The elastic constant C12 of crystals of space group P3m1 and the search for a prescribed value

The aim is to identify, among 9 crystals of space group P3m1, one with an elastic constant C12 of 44 GPa within 2 GPa. The candidates are calculated one after the other with PBE in the unnamed code. For each candidate, the volume per atom has already been calculated. The values are given below.

| candidate | volume per atom (Å³) |
|---|---|
| Si2Ge | 21.43 |
| Si2Sn | 25.32 |
| Si3Ge2C | 17.88 |
| Si5SnC6 | 11.42 |
| WSi3C4 | 11.13 |
| Mg3HgSeS3 | 24.96 |
| ZnCd5SeS5 | 25.63 |
| AlGaBAs3 | 20.33 |
| Si2Pb | 27.03 |

Earlier results for crystals of space group P3m1 show that those with a larger volume per atom mostly have a lower elastic constant C12. This is used to guide the choice of candidates.

As the first candidate, WSi3C4 is taken. Its elastic constant C12 comes out as 122 GPa. A crystal with a larger volume per atom is needed because the last value is too high. The choice falls on Si2Pb (volume per atom 27.03 Å³), which gives 31 GPa. A straight line through the last two results places the target at a volume per atom of about 24.76 Å³. Of the candidates left, Mg3HgSeS3 comes nearest, with 24.96 Å³, and it gives 43 GPa. This crystal meets the target of 44 GPa within the tolerance and is thus the one that was sought. The search required three runs.